Using UPET 0.3.1 with PET-MAD-S 1.6, we search for the pressure at which the volume per atom of La2ScAlO6 (P4/mmm) equals 12.002 Å³, allowing 0.020 Å³. Runs can be performed at 0, 2.5, 5 and 7.5 GPa, but not at any intermediate setting.

We start at 5 GPa, which gives 11.681 Å³. So far the value is too low. We know that pressure lowers the volume per atom, so the search continues with 0 GPa and obtains 11.995 Å³. This is within the tolerance, so the search ends here after two runs.